Which of 10 crystals of space group P-6m2 has a density of 3.8 g/cm³, within 0.2 g/cm³? The density is calculated for one candidate at a time with SevenNet-l3i5 in SevenNet 0.13.0. The table below gives the known mean atomic mass of every candidate.

```
candidate	mean atomic mass (u)
Ni2Pd	74.6
Sc2Ni2N3Cl3	35.6
Al2CuAuO4	47.3
Mg3CdS4	39.2
AlGaIn2Se6	80.0
YGaRu3Bi	111.8
HfZnIn2O6	57.0
Zn3AsP	60.4
CrMo3N4	49.5
Ni2SnBi	111.3
```

The choice of candidate follows a pattern seen earlier for crystals of space group P-6m2. Where the mean atomic mass is higher, the density is mostly higher as well. The first candidate is Al2CuAuO4, with a density of 7.2 g/cm³. Since the value exceeds the target, Sc2Ni2N3Cl3 follows, with a lower mean atomic mass of 35.6 u. It yields 3.9 g/cm³. This crystal is therefore the one sought, and the search ends after two runs.